This search covers 11 films that contain gallium. The aim is an ionisation energy of 5.47 eV, within 0.05 eV, calculated with r2SCAN in VASP, one crystal after another. The table lists the band gap of every candidate, taken from earlier calculations.

| candidate | crystal structure | film | band gap (eV) |
|---|---|---|---|
| Al2Ga3Sb4As(100) | Imm2 | 4.3 Å | 1.055 |
| CaGaGeH(11-20) | P3m1 | 8.3 Å | 0.798 |
| Al2GaBi3(010) | Imm2 | 13.5 Å | 0.310 |
| AlGa4Sb5(100) | Imm2 | 8.7 Å | 0.882 |
| Ga2BSbAs2(11-20) | P3m1 | 3.9 Å | 1.564 |
| Ga2O3(100) | C2/m | 11.9 Å | 2.863 |
| AlGa3P2N2(010) | Cm | 8.8 Å | 1.717 |
| Al2GaN3(11-20) | P-3m1 | 7.3 Å | 0.531 |
| Al2GaAs3(100) | Imm2 | 12.1 Å | 1.345 |
| Ga2SbAs(11-20) | P3m1 | 6.2 Å | 0.704 |
| AlGa2SbAs2(100) | I-4m2 | 6.2 Å | 0.224 |

The choice follows a trend from earlier results: in films that contain gallium, the band gap and ionisation energy mostly rise together, so a larger band gap points to a higher ionisation energy.

1. AlGa2SbAs2(100) goes first, with an ionisation energy of 4.99 eV.
2. Since the value is too low, we try Ga2SbAs(11-20), which has a larger band gap (0.704 eV). Result: 5.24 eV.
3. Linear estimate: a band gap of about 1.146 eV. Nearest remaining candidate: Al2Ga3Sb4As(100) (1.055 eV). Result: 5.15 eV.
4. Against expectation, Al2Ga3Sb4As(100) takes us further from the target. Clearly the band gap is not the only factor. We carry on. We need a higher value and turn to Al2GaAs3(100), with a larger band gap of 1.345 eV. It returns 5.47 eV.

The result meets the target of 5.47 eV, so this crystal is the answer.